Search of crystals that contain phosphorus for a specified value of minimum direct gap

From a set of 12 crystals that contain phosphorus, a crystal with a minimum direct gap of 0.48 eV is sought, with a tolerance of 0.10 eV. The minimum direct gap is computed for one candidate at a time using r2SCAN+rVV10 in VASP. The geometries were taken from an earlier relaxation carried out with PBE.

Each candidate is listed below together with its mean atomic mass, which is already known.

```
candidate    structure  mean atomic mass (u)
Ga4SbAsP2           Cm                  67.2
KSbP2O8            R-3                  29.2
BP         zinc blende                  20.9
In5As3P2           R3m                  86.1
AlGa4P5            R3m                  46.1
In6AsP5           P3m1                  76.6
GaIn3P4          P-43m                  67.3
NbPO5           P4/nmm                  29.1
In2AsP          Pmn2_1                  83.9
Al2Ga3P5           R3m                  41.8
Rb4P3Br3            Cm                  67.5
Al2B3P5            R3m                  24.1
```

In earlier results for crystals that contain phosphorus, those with a higher mean atomic mass have mostly shown a smaller minimum direct gap. The search makes use of this relation when selecting candidates.

The first calculation is carried out for AlGa4P5 and yields a minimum direct gap of 2.06 eV. This is too high, so a crystal with a higher mean atomic mass is chosen next: In6AsP5, with a mean atomic mass of 76.6 u. It gives 0.59 eV. On a linear estimate from the last two results, the target corresponds to a mean atomic mass of about 78.9 u. The candidate nearest to this is In2AsP, at 83.9 u, and the calculation gives 0.31 eV. After three runs, the workflow stops with no result in the required range. The selection rule, applied to the values computed so far, indicates a mean atomic mass between 76.6 u and 83.9 u for the wanted crystal. None of the candidates not yet computed lies in this range. The value closest to it is 0.59 eV, obtained for In6AsP5.